### Work function across films that contain silicon and the search for a target value

Among 10 films that contain silicon, I looked for one with a work function of 4.591 eV to within 0.030 eV. The calculations were done with PBE in GPAW, one candidate at a time.

For reference, these are the mean nearest-neighbour distances of the candidates, known from earlier calculations:

```
candidate       crystal structure                    film  mean nearest-neighbour distance (Å)
TiTaSi4(001)                    –  9 Å, Ta at the surface                                2.562
SiGe4C3(11-20)               P3m1                   5.0 Å                                1.906
VSi2(0001)                 P6_422                   4.2 Å                                2.455
Si2PbC3(100)                 Imm2                   8.2 Å                                1.913
TiSi(001)                    Pnma                   7.5 Å                                2.464
TaSiC2(11-20)                P3m1                   8.0 Å                                1.919
Ni2SiGe(100)               Pmn2_1                   6.8 Å                                2.295
SiC2(11-20)                  P3m1                   7.4 Å                                1.671
PtIrSiGe(010)              P2_1/m                   7.3 Å                                2.398
Pd2SiGe(010)               Pmc2_1                  18.8 Å                                2.472
```

What helps here is that, for films that contain silicon, earlier results show a larger mean nearest-neighbour distance mostly going with a smaller work function. I picked candidates on that basis.

Starting with VSi2(0001), the result was 4.325 eV.

Too low, so the search moved to a smaller mean nearest-neighbour distance. The next candidate, Ni2SiGe(100) with 2.295 Å, gave 4.609 eV.

That matches the target of 4.591 eV within the tolerance, so this is the crystal I was looking for. It took two runs to find it.